The aim is to find the biaxial strain in the (11-20) plane at which Sc3GaCu2O8 (R-3m) has a strain normal to the plane of -2.85 %, to within 0.30 %. The runs use PBE in the unnamed plane-wave code. Keep in mind that runs are restricted to -3, -1.5, +1.5 and +3 %.

At +1.5 %, the result is -1.53 %. So far the result is too high. We know that a crystal that is stretched in a plane usually gets thinner across it. That points to +3 %, which gives -2.73 %. Good enough. The search is finished.